I want to find the biaxial strain in the (0001) plane at which TaMoSe2S2 (P-6m2) has an in-plane stress of 1.7 GPa, to within 0.4 GPa. The runs use r2SCAN+D3(BJ) in VASP 6.6.1. The setup allows runs at -1.6, -0.8, +0.8 and +1.6 %, with no settings in between or beyond these.

The run at +1.6 % comes out at 3.7 GPa.
So far the result is too high. It is known that more stretching needs more tensile stress. That points to −0.8 % as the next setting, and it gives −2.2 GPa.
A linear estimate from the last two points puts the target near +0.79 %. I run at +0.8 %, the closest setting, and get 1.8 GPa.
With this result inside the tolerance, the search is complete after three runs.